## Ga2Pt (antifluorite): the share of Ga replaced by Al required for a given maximum zone-centre vibration frequency

For Ga2Pt (antifluorite), the share of Ga replaced by Al was sought at which the maximum zone-centre vibration frequency equals 196.33 cm⁻¹, within 6.00 cm⁻¹. The answer was obtained from r2SCAN calculations in the unnamed code. The settings at which runs are possible are limited to 0, 12.5, 50, 75 and 100 %.

The search was started at 12.5 %, where 273.15 cm⁻¹ was obtained. Too high a value was obtained, and one run does not show which way to go. A second run at 75 % gave 312.03 cm⁻¹.

This moved away from the target, and the next run was made on the other side, at 0 %. It gave 196.90 cm⁻¹. The target of 196.33 cm⁻¹ is met within the tolerance, so no further runs were needed.

For reference, the runs are collected in the table below, in order of execution.

\begin{tabular}{lr}
\hline
share replaced (\%) & max. vibration at Γ (cm⁻¹) \\
\hline
12.5 & 273.15 \\
75 & 312.03 \\
0 & 196.90 \\
\hline
\end{tabular}